Calculations with PET-OMAD-S, carried out in UPET, are used to find the share of Sb replaced by P at which GaSb (zinc blende) has a longitudinal speed of sound of 5.836 km/s, to within 0.100 km/s. At settings other than 0, 25, 50, 75 and 100 %, no runs could be done.

A first run is made at 75 %. It gives 5.155 km/s. The result falls short of the target, and one run alone does not show which way the setting should change. A second run at 100 % gives 5.769 km/s. Since this value satisfies the tolerance, the search terminates after two runs.